### Finding a crystal with a set band gap among films that contain bromine

Among 12 films that contain bromine, which reaches a band gap of 3.285 eV to within 0.200 eV? GPAW calculations with PBE, one candidate at a time, will tell.

Earlier calculations give the following mean nearest-neighbour distances for the candidates.

```
candidate       crystal structure                               film  mean nearest-neighbour distance (Å)
CdBiS2Br(110)                C2/m                              7.8 Å                                2.590
Ge3Br(0001)                     –  10 Å, H-capped, Br at the surface                                2.412
RbMnBr3(10-10)           P6_3/mmc                             13.2 Å                                2.876
CsTlBrCl(110)                P4mm                             10.3 Å                                3.159
Ti2PBr(11-20)               P-6m2                             10.1 Å                                2.494
Na2BrCl(10-10)               R-3m                             10.8 Å                                2.737
LiAg3Br4(010)                C2/m                              8.2 Å                                2.602
Li2BrCl(110)               P4/mmm                             10.7 Å                                2.548
RbAuBr3(010)                 C2/m                             11.2 Å                                2.684
K6BrCl5(110)                 P2/m                              7.9 Å                                2.960
PbSbBrO2(100)                I4mm                              5.9 Å                                2.359
K3BrCl2(11-20)              P-6m2                              8.9 Å                                3.065
```

The mean nearest-neighbour distance serves as a guide here, since earlier results for films that contain bromine show that a larger mean nearest-neighbour distance mostly comes with a larger band gap.

The first candidate is RbMnBr3(10-10), with a band gap of 1.239 eV. The value falls short of the target, so the next candidate has a larger mean nearest-neighbour distance. CsTlBrCl(110), at 3.159 Å, gives 3.146 eV. It meets the target 3.285 eV, and the search ends with this crystal.